### Crystals of space group R3 screened for a target band gap

Which of 9 crystals of space group R3 has a band gap of 3.022 eV, within 0.100 eV? The band gap is calculated with PBE in GPAW, one candidate at a time. Geometries: relaxed earlier with PBEsol. The candidates are listed with their known mean atomic masses:

```
candidate	mean atomic mass (u)
Li2TiMoO6	25.37
Al3GaO6	24.67
ScGaIn6O12	49.78
Ga2InAs3	79.84
ScAl2BiO6	40.39
Ga2InSb3	103.26
Mg2TiSnO6	31.12
Hf3Ge3N8	61.82
Ga2InP3	57.86
```

Earlier results for crystals of space group R3 show that those with a higher mean atomic mass mostly have a smaller band gap. This trend, which holds for crystals of space group R3, was used to guide the choice. Li2TiMoO6 is calculated first: 3.157 eV. Too high. Next is Mg2TiSnO6, whose mean atomic mass is higher (31.12 u). Result: 3.220 eV. Departure from the rule of thumb at Mg2TiSnO6: the result moved away from the target. More than the mean atomic mass is involved. The search is continued. To bring the value down, ScAl2BiO6 is calculated (mean atomic mass 40.39 u, higher): 2.965 eV. This matches the target within the tolerance, and the search ends with this crystal.